Tuning the elastic constant C12 of Li2S (antifluorite) by pressure

This section finds, by PBEsol calculations in VASP 6.6.1, the pressure at which the elastic constant C12 of Li2S (antifluorite) comes within 3 GPa of 88 GPa. Calculations are available only at 0, 5, 10, 15 and 20 GPa.

The first run, at 0 GPa, gives 21 GPa. Run 1 was placed at a boundary setting and returned a value below the target. All remaining candidates lie on one side of it. The next run, at 5 GPa, returned 38 GPa. A straight line through the last two results puts the target near 19.7 GPa. At 20 GPa, the nearest setting available, the value is 87 GPa. This is within the tolerance of the target, and the search ends.